# The change in volume per atom of niobium-doped crystals that contain carbon and the search for a target value

The aim is to find, among 11 niobium-doped crystals that contain carbon, a crystal whose change in volume per atom is 0.674 % within 0.090 %. Each candidate is calculated in turn with PBE in Quantum ESPRESSO.

From earlier calculations, the distance to the site's neighbours of every candidate is already known.

| candidate | crystal structure | defect | mean distance to neighbours (Å) |
|---|---|---|---|
| CrC | rock salt | Nb-doped, cell of 32 atoms | 2.142 |
| TiTa3C4 | Pm-3m | Nb-doped, cell of 32 atoms | 2.258 |
| ZrTi2VC4 | Pmmm | Nb-doped, cell of 32 atoms | 2.196 |
| Zr4CN3 | R-3m | Nb-doped, cell of 32 atoms | 2.292 |
| TiSiC2 | P3m1 | Nb-doped, cell of 36 atoms | 2.055 |
| Hf2TiC3 | P-3m1 | Nb-doped, cell of 24 atoms | 2.244 |
| TaSiC2 | P3m1 | Nb-doped, +1.5% biaxial strain in the (0001) plane, cell of 32 atoms | 2.101 |
| Zr2Hf3C5 | R-3m | Nb-doped, cell of 30 atoms | 2.287 |
| ZrTaC2 | P4/mmm | Nb-doped, cell of 32 atoms | 2.310 |
| ZrHfCN | R3m | Nb-doped, cell of 28 atoms | 2.301 |
| HfWCN | P3m1 | Nb-doped, cell of 36 atoms | 2.313 |

Earlier results for niobium-doped crystals that contain carbon show that those with a larger distance to the site's neighbours mostly have a smaller change in volume per atom, and this guides the choice.

Nb-doped Zr4CN3 comes first. Its change in volume per atom is -0.799 %. That lies below the target. Choosing a smaller distance to the site's neighbours leads to Nb-doped CrC, at 2.142 Å, which gives 2.356 %. Linear estimate from the last two results: a distance to the site's neighbours of about 2.222 Å. The closest remaining candidate is Nb-doped Hf2TiC3, at 2.244 Å, giving 0.624 %. Its result matches the target of 0.674 % within the tolerance, and the search stops after three runs.